### Pressure as a means of setting the lattice parameter c of AlCuI3Br (Cm)

For AlCuI3Br (Cm), the question is which pressure brings the lattice parameter c to 6.945 Å, within 0.007 Å. This is answered by calculations with PBE+D3(BJ) in GPAW 26.7.0. Runs are limited to 0, 0.5, 1 and 1.5 GPa, and no intermediate settings are available.

Starting at 0 GPa, we obtain 7.002 Å.

Physically, pressure usually shortens the lattice parameters. As the value so far is too high, the next run was made with 0.5 GPa, which yields 6.947 Å. The result is within the tolerance of the target value, so no further runs are needed.